Which of 11 crystals that contain arsenic has a bulk modulus of 56 GPa, within 2 GPa? We calculate the bulk modulus for one candidate at a time with SevenNet-0 in SevenNet.

The table lists the formation energy of each candidate from earlier calculations.

| candidate | structure | formation energy (eV/atom) |
|---|---|---|
| AlGa2In2As5 | R3m | −0.31 |
| Mg3AsP | Cmme | −0.52 |
| AlIn4AsP4 | Cm | −0.29 |
| MgAs2O6 | P-42_1m | −1.48 |
| AlInBiAs | Pm | −0.12 |
| LuMn2AlAs | I4mm | −0.48 |
| La2GaPt2As | Imm2 | −1.19 |
| Al2GaBAs4 | P3m1 | −0.19 |
| GaIn4Sb4As | Imm2 | −0.13 |
| In7As6P | R3m | −0.22 |
| Ba2AuPtAs2 | P-6m2 | −0.99 |

The choice follows a trend seen in earlier results for crystals that contain arsenic. When the formation energy is higher, the bulk modulus is mostly lower. Candidate 1 is La2GaPt2As, with a result of 94 GPa. This is too high. So a crystal with a higher formation energy is next: Mg3AsP, with −0.52 eV/atom. It gives 54 GPa. This crystal meets the target of 56 GPa. The search ends here.